The aim is to find the share of P replaced by Sb for which BP (zinc blende) has an entropy at 298 K of 22 J/(K·mol of atoms), with a tolerance of 1 J/(K·mol of atoms). Each run is a calculation with PET-OMAD-S in UPET. Keep in mind that runs exist for 0, 25, 50, 75 and 100 % only.

At 0 %, the first run gives 11 J/(K·mol of atoms).
The first run was made at an extreme setting, and the result was below the target. Only one side of the range is left to try. With 50 % the value is 16 J/(K·mol of atoms).
We are closer but not yet there, so the next run goes further, to 100 %, and gives 22 J/(K·mol of atoms).
This meets the target within the tolerance. In total the search took three runs.